Pressure needed for a given Fermi velocity in Mo (bcc)

Which pressure gives Mo (bcc) a Fermi velocity of 7.86 ×10⁵ m/s, within 0.01 ×10⁵ m/s? Runs with PBE in CP2K settle it. Calculations can be done at 0, 2.5, 5 and 7.5 GPa and at no other setting.

The search starts at 2.5 GPa, with a result of 7.93 ×10⁵ m/s.

Too high. One point gives no direction, so the next run is at 5 GPa, with 8.00 ×10⁵ m/s.

A straight line through the last two runs reaches the target at about 0.0 GPa. The nearest available setting is 0 GPa, which gives 7.86 ×10⁵ m/s.

That result is close enough to 7.86 ×10⁵ m/s. The search stops after three runs.